**The minimum direct gap of Zr2Hf3S10 (P-3m1) as a function of shear strain between [1-100] and [11-20]**

The aim is to find the shear strain between [1-100] and [11-20] that brings the minimum direct gap of Zr2Hf3S10 (P-3m1) to 1.298 eV, to within 0.009 eV. Calculations use vdW-DF in SIESTA 5.4.2. Before these calculations, the crystal structures were relaxed with PBE+D3(BJ). Any run has to use one of 0, +1.5, +3 and +4.5 %.

A first run at 0 % returns 1.417 eV. Starting from an extreme setting left just one direction open once the first value proved too high. Next in line is +1.5 %, which yields 1.361 eV. A straight line through the last two runs reaches the target at about +3.2 %. The nearest available setting is +3 %, which gives 1.303 eV. The target of 1.298 eV is thus met within the tolerance after three runs.